The question is which strain along [11-20] under uniaxial stress gives SiO2 (P6_3/mmc) a volume per atom of 16.997 Å³, within 0.010 Å³. It was answered by calculations with PET-OMAD-S in UPET. Bear in mind that we can only look at -2.4, -1.2, 0, +1.2 and +2.4 %, since those are the settings for which runs can be done here.

At 0 %, the starting point, the result is 17.135 Å³. The value so far is too high. Since stretching a crystal usually gives it more volume, the next setting to try is -1.2 %, which gives 17.065 Å³. From the last two runs, a linear estimate places the target at about -2.4 %. At -2.4 %, the closest available setting, the result is 16.991 Å³. The search is finished: the result lies within the tolerance, reached in three runs.